Among 15 crystals of space group C2 that contain sulfur, we look for one with a mean nearest-neighbour distance of 2.5291 Å, to within 0.0200 Å. Candidates are calculated one after another with PET-OMat-S in UPET 0.3.1.

For each candidate, the mean atomic mass is already available:

```
candidate      mean atomic mass (u)
Nb2S5                            49
Ga2Ag2SeS3                       66
In2Cu2Se3S                       78
Cd2HgTeSeS                      111
K6HS2Cl                          34
MgIn2Se2S2                       68
Cs3RbGa4S8                       64
Ti2RuSeS2                        57
NaVP2S7                          33
NaFeP2S7                         33
Zn6TeSe3S2                       68
NaGaP2S7                         34
Ga4Ag2As2SeS3                    68
KCrP2S7                          34
Sc2Cu2SeS3                       49
```

In earlier results for crystals of space group C2 that contain sulfur, the mean atomic mass and the mean nearest-neighbour distance mostly rise together: a higher mean atomic mass, a larger mean nearest-neighbour distance. This trend guides the search among the candidates.

Ti2RuSeS2 is calculated first and gives 2.4207 Å. Since the value is below the target, we move to a higher mean atomic mass and take MgIn2Se2S2, whose mean atomic mass is 68 u. The result is 2.5268 Å. The tolerance is met, and the search ends with this crystal.